Among 10 films that contain aluminium, a crystal is sought whose band gap is 1.108 eV, to within 0.080 eV. For this purpose the band gap is calculated candidate by candidate with r2SCAN using VASP.

For each candidate, the mean nearest-neighbour distance has already been calculated. The values are given below.

```
candidate	crystal structure	film	mean nearest-neighbour distance (Å)
InAlN2(11-20)	R3m	8.3 Å	1.9117
Al2InBi2As(010)	Cm	8.9 Å	2.5842
BaAlSi(11-20)	P-6m2	10.7 Å	2.8112
TiAlRu2(110)	P4/mmm	4.3 Å	2.5264
Al2SbP(11-20)	R3m	16.6 Å	2.4327
Sc2AlN3(001)	C2/m	5.9 Å	1.9520
AlIn2AsP2(010)	Cm	6.2 Å	2.4313
AlGa2As3(11-20)	P3m1	10.0 Å	2.4371
NbAlN2(11-20)	R-3m	8.7 Å	1.9915
GaAlN2(11-20)	P3m1	6.3 Å	1.8421
```

Among films that contain aluminium, earlier results indicate that the band gap is mostly smaller where the mean nearest-neighbour distance is larger. The candidates are selected with this in mind. For the first candidate, TiAlRu2(110), the calculation gives 0.000 eV. Since the value falls short of the target, a candidate with a smaller mean nearest-neighbour distance is chosen, namely NbAlN2(11-20) (1.9915 Å). The calculation yields 0.000 eV. A crystal with a smaller mean nearest-neighbour distance is needed because the last value is too low. The choice falls on InAlN2(11-20) (mean nearest-neighbour distance 1.9117 Å), which gives 1.125 eV. This crystal meets the target of 1.108 eV within the tolerance and is thus the one that was sought. The search required three runs.